Which biaxial strain in the (010) plane gives Al2GaInO6 (Cm) a minimum direct gap of 3.106 eV, within 0.008 eV? We answer this with PBEsol calculations in the unnamed plane-wave code. Here the calculation accepts only a few settings, namely -3, -2, -1 and 0 %.

Our first setting is 0 %. It gives 2.978 eV.

Our first choice is the setting at one end of the range, and the result is too low. Only one side is left to search. We continue with -1 %, which gives 3.046 eV.

The last two runs, joined by a straight line, put the target at about -1.9 %. We take -2 % as the nearest setting and find 3.101 eV.

This result meets the target within the tolerance, and the search ends.